## Locating the biaxial strain in the (100) plane at which PdRuGe2 (Pmn2_1) attains a given volume per atom

For PdRuGe2 (Pmn2_1), the question is which biaxial strain in the (100) plane brings the volume per atom to 15.390 Å³, within 0.020 Å³. This is answered by calculations with r2SCAN in VASP. Runs are limited to -1.5, -0.75, 0, +0.75 and +1.5 %, and no intermediate settings are available.

Starting at 0 %, we obtain 15.291 Å³.

So far the value is too low. It is known that stretching a crystal usually gives it more volume. The search therefore moves to +1.5 %, which gives 15.514 Å³.

A straight line through the last two runs reaches the target at about +0.67 %. The nearest available setting is +0.75 %, which gives 15.400 Å³.

This agrees with the target of 15.390 Å³ within the tolerance, and the search ends after three runs.

For reference, every run discussed so far is summarised below, in the order in which it was made.

\begin{tabular}{lr}
\hline
strain (\%) & volume per atom (Å³) \\
\hline
0 & 15.291 \\
1.5 & 15.514 \\
0.75 & 15.400 \\
\hline
\end{tabular}